# Which of the crystals that contain aluminium has the minimum optical phonon frequency we want

Among 12 crystals that contain aluminium, I searched for one with a minimum optical phonon frequency of 112.3 cm⁻¹, within 6.0 cm⁻¹. The calculations used RPBE in SIESTA, one candidate per run.

I looked up the volume per atom for each candidate in earlier calculations. The table below lists them.

```
candidate	structure	volume per atom (Å³)
AlInBi2	R3m	38.2
Al2PN	P3m1	15.6
Al4NiPt	I422	15.5
Al3Sb2P	I-4m2	27.4
NbAl2	P6/mmm	16.7
SrAl4	I4/mmm	22.7
Al2Ni	Immm	13.6
Al2CoRh	P4/mmm	12.9
Al2Co	CdI2 type	13.2
Al3Sb2As	Imm2	28.7
Al2PN	P-4m2	15.4
AlInAs2	R3m	27.6
```

The choice was guided by earlier results for crystals that contain aluminium. In those, a larger volume per atom mostly came with a lower minimum optical phonon frequency.

Al2PN (P3m1) came first. Its minimum optical phonon frequency is 146.0 cm⁻¹. That is too high. So the next candidate has a larger volume per atom: SrAl4, at 22.7 Å³. It gives 57.5 cm⁻¹. A straight line through the last two points suggests a volume per atom of about 18.3 Å³. So I took NbAl2, at 16.7 Å³, the closest remaining match. That gives 105.3 cm⁻¹. I stopped the search after three runs without a match. We were aiming for 112.3 cm⁻¹. The results and the search rule put the wanted volume per atom between 15.6 Å³ and 16.7 Å³. No candidate left untried has a volume per atom in that window. The closest was NbAl2, with 105.3 cm⁻¹.